This memo describes a search for the share of In replaced by Ga at which InP (zinc blende) has a volume per atom of 24.35 Å³, within 0.30 Å³. Each run is a calculation with SCAN in VASP 6.6.1. Runs are possible at 0, 25, 50, 75 and 100 % and at no other setting.

We start at 75 %, which gives 21.42 Å³. This is too low, and one run alone does not show which way to go, so a second run is made at 100 %. It gives 20.34 Å³. Drawing a straight line through the last two results gives about 7 % for the target. The closest setting that can be run is 0 %. It gives 25.42 Å³. The straight line through the last two points crosses the target at about 21 %. Running at 25 %, the closest available setting, gives 24.21 Å³. The value falls within the tolerance of the target, which completes the search in four runs.